Crystals of space group P3m1: screening for a target elastic constant C33

We calculate the elastic constant C33 of 9 crystals of space group P3m1 one by one with SevenNet-0 in SevenNet 0.13.0 until one reaches 202.45 GPa within 10.00 GPa.

Earlier calculations give the volume per atom for each candidate, as the table lists.

```
candidate  volume per atom (Å³)
CdHgS2                   26.745
Al2InB3N6                 8.967
La2LuY3O9                14.575
HfSi2C3                  12.146
Co6Ag5Ru3                14.161
ScGaIn4N6                15.104
NiCu2Pt                  12.818
AlGaInP3                 22.608
ZrHfVO6                  10.491
```

The choice follows a trend from earlier results for crystals of space group P3m1: where the volume per atom is larger, the elastic constant C33 is mostly lower.

For AlGaInP3, the first candidate, we get 122.46 GPa. Too low. We therefore turn to ScGaIn4N6, whose volume per atom is smaller at 15.104 Å³, and obtain 196.70 GPa. This crystal meets the criterion, and the search closes.